Calculations with r2SCAN in VASP were run on one candidate at a time to find which of 14 films with (11-20) faces that contain nitrogen had a band gap of 0.703 eV, within 0.090 eV. For each candidate, mean nearest-neighbour distance was available from earlier calculations and is shown here.

```
candidate        crystal structure    film  mean nearest-neighbour distance (Å)
ScCu2IN2(11-20)              P-6m2   8.1 Å                                2.100
ScGaN2(11-20)                 P3m1  10.1 Å                                1.951
GaInAsN(11-20)                P3m1   5.6 Å                                2.074
CdSiSbN(11-20)                P3m1   3.9 Å                                1.984
GaInN2(11-20)                 R-3m   4.7 Å                                2.136
TiTaCN(11-20)                  R3m   6.1 Å                                2.052
AlBPN(11-20)                  P3m1   9.5 Å                                1.717
Ba2N(11-20)                   R-3m   7.9 Å                                2.511
Ga2AsN(11-20)                  R3m   5.4 Å                                2.040
ScAl3N4(11-20)                P3m1   4.8 Å                                1.856
B2PN(11-20)                    R3m   4.3 Å                                1.612
Ga2PN(11-20)                   R3m   7.0 Å                                2.010
AlIn2P2N(11-20)               P3m1   7.7 Å                                2.228
ZrHfN2(11-20)                P-6m2   4.7 Å                                2.105
```

Earlier results for films with (11-20) faces that contain nitrogen showed that those with a larger mean nearest-neighbour distance mostly had a smaller band gap. This guided the choice of candidates.

Starting with ScGaN2(11-20), the result was 2.262 eV.

Since the last result exceeded the target, GaInN2(11-20) was tried next, as its mean nearest-neighbour distance of 2.136 Å was larger. It gave 0.000 eV.

A straight line through the last two results put the target at a mean nearest-neighbour distance of about 2.079 Å. Of the remaining candidates, GaInAsN(11-20) came nearest, with 2.074 Å, and it gave 0.721 eV.

This crystal met the tolerance, and the search ended with it. In total, three runs were made.